Screening crystals that contain silicon by bulk modulus

The goal here is to find, among 11 crystals that contain silicon, a crystal with a bulk modulus of 103 GPa, within 8 GPa. Each candidate is calculated separately with rev-vdW-DF2 in CP2K.

From earlier calculations, the candidates have the following values of volume per atom.

\begin{tabular}{lr}
\hline
candidate & volume per atom (Å³) \\
\hline
Si2GeSn (P-4m2) & 25.04 \\
Zr2Si (R-3m) & 21.49 \\
SiPbC2 (P-6m2) & 18.76 \\
RuSi (CsCl type) & 12.71 \\
Sc3GaSi (Pm-3m) & 24.15 \\
GeSiC2 (P-6m2) & 15.18 \\
TiSiC2 (P-6m2) & 11.50 \\
SiC3 (P-4m2) & 8.06 \\
Si3N4 (I-43d) & 9.74 \\
SiSeS (P3m1) & 20.00 \\
SiSn (zinc blende) & 28.13 \\
\hline
\end{tabular}

Earlier results for crystals that contain silicon show that those with a larger volume per atom mostly have a lower bulk modulus. We use this to guide the choice of the next candidate. The search starts with Sc3GaSi, which gives 60 GPa. Too low. The next choice is Zr2Si, with a smaller volume per atom of 21.49 Å³, and it yields 99 GPa. The search ends with Zr2Si, whose value of 99 GPa meets the target.